Finding the biaxial strain in the (100) plane at which Hf2TiCrN4 (P2/m) reaches a target maximum atomic spin moment

For Hf2TiCrN4 (P2/m), which biaxial strain in the (100) plane brings the maximum atomic spin moment to 2.356 μB, within 0.006 μB? We calculate it with r2SCAN+rVV10, using VASP. Before these calculations, the structures had been relaxed with PBE. Any run has to use one of -1.5, 0, +1.5 and +3 %. Settings in between are not available.

Run one, at +1.5 %: 2.408 μB. That is too high. One run does not tell us which way to go, so we try 0 % next and get 2.357 μB. This is close enough to 2.356 μB, within the tolerance. The search ends after two runs.